Sought: a crystal among 10 crystals of space group C2/m that contain selenium with a mean nearest-neighbour distance of 2.4993 Å, to within 0.0200 Å. Calculations use PBEsol in VASP, one candidate after another.

Known for all candidates is the mean atomic mass, listed here:

```
candidate    mean atomic mass (u)
La4SeSO4                    73.07
TaNbSe5                     95.53
Li2FeSe3                    51.11
V2TeSe                      77.11
Sr2TaAlSe6                  85.70
Sn2Pb2Te3Se                139.20
Ge4SnSe4S                   75.72
Zn2SeS                      60.45
Fe2SeS                      55.68
SnPb4Se4S                  129.55
```

Earlier results for crystals of space group C2/m that contain selenium show that those with a higher mean atomic mass mostly have a larger mean nearest-neighbour distance, and this guides the choice. Calculated first, V2TeSe gives a mean nearest-neighbour distance of 2.5302 Å. That lies above the target. Choosing a lower mean atomic mass leads to La4SeSO4, at 73.07 u, which gives 2.5253 Å. The result is too high. Next is Zn2SeS, whose mean atomic mass is lower at 60.45 u, and it gives 2.5101 Å. This crystal meets the target within the tolerance, which ends the search.